Calculations with PBE0 in VASP 6.6.1 are made, candidate by candidate, to find which of 10 crystals of three elements reaches a minimum direct gap of 6.7 eV within 0.2 eV. All structures had previously been relaxed using PBEsol. The table below lists the known mean atomic mass of each candidate.

```
candidate                  mean atomic mass (u)
ScPtSb (half-Heusler)                     120.6
Sc3BN4 (Pm)                                25.2
Si2SnO6 (C222)                             30.1
Hg6TeS5 (P31m)                            124.3
Si5GeN8 (Pm)                               23.2
Li6MgCl8 (Fm-3m)                           23.3
MgTiO3 (cubic perovskite)                  24.0
HgPbSe2 (P3m1)                            141.4
Ga5InN6 (P4/mmm)                           45.6
LiS3I (P6_3)                               46.0
```

The choice is guided by earlier results for crystals of three elements, in which a higher mean atomic mass mostly came with a smaller minimum direct gap. The minimum direct gap of Ga5InN6, taken first, comes out as 2.9 eV. A lower mean atomic mass is sought because the last value is too low. The candidate Si5GeN8 (23.2 u) is taken and gives 6.6 eV. This crystal is therefore the one sought, and the search ends after two runs.